For Sm2TiAlO6 (P4/mmm), we seek the pressure at which the lattice parameter c equals 7.6482 Å within 0.0030 Å, using PBE calculations in VASP. For reference, the available settings are 0, 1.5, 3 and 4.5 GPa, and no others.

At 3 GPa, the first calculation yields 7.6282 Å. The value so far is too low. Since pressure usually shortens the lattice parameters, the next run moves to 1.5 GPa, which gives 7.6488 Å. The value is now close enough to 7.6482 Å, and the search ends after two runs. An interpolation between the runs places an exact value of 7.6482 Å at roughly 1.54 GPa.